At what biaxial strain in the (100) plane does the band gap of HfPtS4 (P2/m) reach 0.92 eV, within 0.01 eV? We answer this with r2SCAN+rVV10 calculations in VASP 6.6.1. Only a fixed set of settings can be run: -3.6, -2.4, -1.2 and 0 %.

Our first setting is 0 %. It gives 0.96 eV.

The first run sat at one end of the settings, and the value was too high. There is nowhere to go but the other way. So the next run uses −1.2 %, which gives 0.92 eV. At −1.2 %, the value is 0.92 eV. That meets the target of 0.92 eV. It took two runs.